The task is to find, among 13 crystals that contain molybdenum, a crystal with a Fermi velocity of 5.8 ×10⁵ m/s within 0.2 ×10⁵ m/s. We use rSCAN in VASP and treat the candidates one by one. The following table lists the mean atomic mass of each candidate, which is known beforehand.

| candidate | structure | mean atomic mass (u) |
|---|---|---|
| MoB | Cmcm | 53.4 |
| NbMoCN | P3m1 | 53.7 |
| TiNiWMo | F-43m | 96.6 |
| TiMoN2 | P-6m2 | 43.0 |
| AlMoN2 | P3m1 | 37.7 |
| WMoSb2 | P-6m2 | 130.8 |
| AlNiCuMo | Pmmm | 61.3 |
| Al2Mo | antifluorite | 50.0 |
| TaMo | Cmmm | 138.4 |
| IrMo | CsCl type | 144.1 |
| TaNbMo2 | P4/mmm | 116.4 |
| VMoC2 | P-3m1 | 42.7 |
| W2Mo | I4/mmm | 154.5 |

Among crystals that contain molybdenum, a higher mean atomic mass mostly goes with a higher Fermi velocity, as earlier results show. The search uses this relation to choose its candidates.

The search starts with VMoC2. Its Fermi velocity is 3.0 ×10⁵ m/s. The value lies below the target. We therefore choose TiNiWMo, with a higher mean atomic mass of 96.6 u, and obtain 2.8 ×10⁵ m/s. The rule of thumb fails for TiNiWMo, whose result lies further from the target. The mean atomic mass therefore does not determine everything, and we carry on. We are below the target and move to W2Mo, whose mean atomic mass of 154.5 u is higher. This gives 7.7 ×10⁵ m/s. Drawing a straight line through the two latest results, we expect the target at a mean atomic mass of roughly 132.0 u. WMoSb2, with 130.8 u, lies nearest among the rest. It yields 5.7 ×10⁵ m/s. Here the result agrees with the target of 5.8 ×10⁵ m/s, which identifies this crystal as the one sought.